## Tuning the density of Si4Sn (R-3m) by biaxial strain in the (10-10) plane

For Si4Sn (R-3m), the biaxial strain in the (10-10) plane is sought at which the density equals 3.332 g/cm³ to within 0.009 g/cm³. The runs are done with GFN1-xTB in tblite 0.8.0. Runs are available only at -2.4, -1.2, 0, +1.2 and +2.4 %.

The run at +1.2 % comes first and gives 3.191 g/cm³.
It is known that stretching a crystal usually lowers its density. The value so far being too low, -1.2 % was chosen next and gave 3.287 g/cm³.
A straight line through the last two runs reaches the target at about -2.3 %. The nearest available setting, -2.4 %, gives 3.334 g/cm³.
This meets the target of 3.332 g/cm³ within the tolerance, and the search stops after three runs.